The question addressed here is which pressure gives K3P (P6_3/mmc) a minimum direct gap of 1.39 eV, to within 0.05 eV. Runs are carried out with r2SCAN in the unnamed code. Only the settings -2, -1, 0, 0.9, 2.1, 4.5, 9, 15, 22.5 and 30 GPa are available for these runs.

A first calculation at 0 GPa returns 0.71 eV.

That is too low, but which way to go is not yet known from one run. A trial at 9 GPa gives 1.27 eV.

The last step went the right way but not far enough, so the next run is at 15 GPa, further on. It gives 1.42 eV.

With this the target of 1.39 eV is met to within tolerance, and no further runs are needed.